The question was at which pressure the lattice parameter c of ScGaN2 (R-3m) would reach 14.4468 Å, within 0.0200 Å, and we answered it with PBEsol calculations in VASP 6.6.1. Only the settings 0, 4, 8 and 16 GPa are admissible for the calculations.

The first run, at 0 GPa, gave 14.7726 Å. At this point the value was too high. We knew that pressure usually shortens the lattice parameters, so we moved to 8 GPa, which gave 14.5948 Å. We drew a straight line through the last two points, which hit the target near 14.7 GPa. We ran at 16 GPa, the closest setting we had, and got 14.4410 Å. That fell inside the tolerance, and we were done after three runs.